Task: find the share of O replaced by S at which Na2O (antifluorite) has a mean nearest-neighbour distance of 2.44 Å ± 0.02 Å, using PET-OMAD-S in UPET. Calculations are limited to the settings 0, 25, 75 and 100 %.

The run at 25 % comes first and returns 2.49 Å.

Too high. With a single point the direction is unknown, so we try 0 %, which gives 2.40 Å. No setting reaches the target 2.44 Å within the tolerance. The target lies between the results for the neighbouring settings 0 % and 25 %, and the closer one is 0 % with 2.40 Å. Linear interpolation puts the target at about 11 %.